Candidates: 17 crystals that contain zinc. Target: an effective electron mass of 0.327 mₑ, within 0.010 mₑ. Method PBEsol, code SIESTA, one candidate per run. Earlier calculations give the minimum direct gap of each candidate:

| candidate | minimum direct gap (eV) |
|---|---|
| MgZn4HgS6 (R3m) | 1.091 |
| Zn2PI (P3m1) | 0.912 |
| Zn4CdSe5 (R3m) | 0.964 |
| ZnCdSnO4 (Pmc2_1) | 0.722 |
| Zn2Hg2PbS5 (Imm2) | 1.513 |
| MgZn3O4 (R3m) | 1.192 |
| MgZnO2 (Pm) | 1.708 |
| Zn6Te3SeS2 (Cm) | 1.027 |
| ZnAg6Cl8 (Fm-3m) | 1.186 |
| ZnSiO3 (R-3) | 4.152 |
| ZnHgS2 (P6_3mc) | 0.557 |
| Zn4CdSe4S (Imm2) | 1.293 |
| KZnSb (P6_3mc) | 0.424 |
| Zn5CdS6 (R3m) | 1.737 |
| Mg2Zn5CdSe8 (R3m) | 1.089 |
| Zn4PTe2Br (Pmm2) | 0.899 |
| ZnGa2S4 (spinel) | 1.512 |

For crystals that contain zinc, previous results link a larger minimum direct gap to a larger effective electron mass in most cases, which informs the next choice.

The search starts with MgZn3O4, which gives 0.194 mₑ.

This is too low, so the next candidate has a larger minimum direct gap: Zn5CdS6, with 1.737 eV. It gives 0.170 mₑ.

The result for Zn5CdS6 lies further from the target, although the minimum direct gap suggested otherwise. The search continues with this in mind. Since the value is below the target, a candidate with a larger minimum direct gap follows: ZnSiO3, at 4.152 eV. Result: 0.323 mₑ.

It matches the target of 0.327 mₑ. Search complete after three runs.